At which pressure does SrZn2P2 (P-3m1) have a volume per atom of 19.92 Å³, within 0.20 Å³? To be answered by vdW-DF-C09 calculations in SIESTA. Runs are available only at 0, 3, 6 and 12 GPa.

Start at 0 GPa. Result: 20.21 Å³. The result is too high, and pressure lowers the volume per atom. That points to 6 GPa, which was run next and gives 18.80 Å³. Target lies between the results at 0 GPa and 6 GPa. Next run at 3 GPa: 19.45 Å³. Neither 0 GPa nor 3 GPa gives a value within tolerance, although the target of 19.92 Å³ lies between the two results and no setting exists between them. 0 GPa is nearer, at 20.21 Å³. Interpolated setting for the target: about 1.1 GPa.